### Effective electron mass among crystals that contain aluminium

The task is to identify which of 12 crystals that contain aluminium has an effective electron mass within 0.009 mₑ of 0.259 mₑ, calculating the effective electron mass with optB88-vdW in SIESTA 5.4.2 for one candidate at a time. Before the property calculations, each structure was relaxed with PBEsol. The table below lists the minimum direct gap of every candidate, taken from earlier calculations.

| candidate | structure | minimum direct gap (eV) |
|---|---|---|
| AlIn4N5 | R-3m | 0.70 |
| AlGaIn2O6 | P-6m2 | 2.13 |
| Sc2Al2InN5 | I4/mmm | 0.82 |
| AlInO3 | R3c | 2.55 |
| AlGa4As4P | R3m | 0.87 |
| AlInAs2 | P3m1 | 0.54 |
| Y4AlN5 | R-3m | 0.97 |
| AlGaAsP | Pm | 1.55 |
| AlGa2In2P5 | Imm2 | 1.35 |
| AlGa4N5 | R-3m | 1.43 |
| AlInO3 | C2/m | 2.15 |
| Al6InSb5As2 | Imm2 | 0.86 |

Earlier results for crystals that contain aluminium show that those with a larger minimum direct gap mostly have a larger effective electron mass. This guides the choice of candidates. Candidate 1, AlGa4As4P, yields 0.060 mₑ. That is too low, so a crystal with a larger minimum direct gap comes next: AlInO3 (C2/m), with a minimum direct gap of 2.15 eV. It gives 0.261 mₑ. The search therefore ends: this is the crystal sought.